In this section I look among 11 crystals that contain yttrium for one whose volume per atom is 22.500 Å³, to within 0.500 Å³. Each candidate was calculated in turn with PET-OMat-S, using UPET. The candidates and their known mean atomic masses are as follows.

| candidate | structure | mean atomic mass (u) |
|---|---|---|
| YHfTi2 | Pmm2 | 91 |
| YAl3N4 | P3m1 | 28 |
| YGaN2 | P-3m1 | 47 |
| YZr2Al3Ni3 | Cm | 59 |
| RbYMo2O6 | P4/mmm | 46 |
| GdYPt2Bi2 | R3m | 176 |
| Y2Ti2O7 | C2/m | 35 |
| YNb3Mn3Ge6 | P6mm | 74 |
| YCu2Ge2 | I4/mmm | 72 |
| Y3CuTeSeS3 | P-6 | 70 |
| Y4InN5 | R-3m | 54 |

In earlier results for crystals that contain yttrium, the mean atomic mass and the volume per atom have mostly risen together, a higher mean atomic mass going with a larger volume per atom. I follow this trend in picking the next candidate. I began with GdYPt2Bi2, for which the volume per atom comes out as 25.801 Å³. As the value is too high, I went on to YHfTi2, whose mean atomic mass of 91 u is lower. The calculation gives 22.232 Å³. This is the crystal I was looking for, so the search ends here, after two runs.